# Adjusting the biaxial strain in the (010) plane to obtain a chosen minimum direct gap for ScTaO4 (Pc)

At which biaxial strain in the (010) plane does the minimum direct gap of ScTaO4 (Pc) come to 3.16 eV, within 0.02 eV? This is determined here by calculations with PBEsol, carried out in GPAW 26.7.0. Only the settings -2, -1, 0, +1 and +2 % were available for the runs.

We start at 0 %, where the calculation yields 3.05 eV.

The first value lies below the target, but with only one point the direction is unclear. A second run at +2 % gives 2.96 eV.

According to a straight line through the previous two runs, the target lies at about -2.4 %. At -2 %, the setting closest to this, the calculation gives 3.28 eV.

Since the results at -2 % and 0 % bracket the target, -1 % is tried next and yields 3.15 eV.

The value is close enough to the target, and the search ends after four runs.

The following table gathers every run from the preceding description, in chronological order.

| strain (%) | minimum direct gap (eV) |
|---|---|
| 0 | 3.05 |
| 2 | 2.96 |
| -2 | 3.28 |
| -1 | 3.15 |